Among 10 crystals that contain nickel, which one reaches a mean nearest-neighbour distance of 2.5509 Å within 0.0200 Å? The mean nearest-neighbour distance is calculated for a single candidate at a time, using r2SCAN in VASP 6.6.1. For every candidate we already know the mean atomic mass, given in the following table.

| candidate | mean atomic mass (u) |
|---|---|
| TiTaNbNi9 (P4mm) | 70.8 |
| MnCo3Ni (R3m) | 58.1 |
| NiRuSi (P-62m) | 62.6 |
| Co3Ni2Si10 (C2/m) | 38.3 |
| RbNiF3 (cubic perovskite) | 40.2 |
| Al2Ni2Cu3Ag3 (Pm) | 68.6 |
| RbNiI3 (P6_3/mmc) | 105.0 |
| Ni8Si6GeSn (Amm2) | 51.8 |
| La2NiHgO6 (R-3) | 63.3 |
| NiHg (P4/mmm) | 129.6 |

For crystals that contain nickel, earlier results suggest that the mean nearest-neighbour distance is mostly larger where the mean atomic mass is higher. We let this guide the search.

Ni8Si6GeSn goes first, with a mean nearest-neighbour distance of 2.3262 Å. Too low, so we move to a higher mean atomic mass and try TiTaNbNi9 (70.8 u). Its result is 2.5479 Å. With this result inside the tolerance, the search has found its crystal after two runs.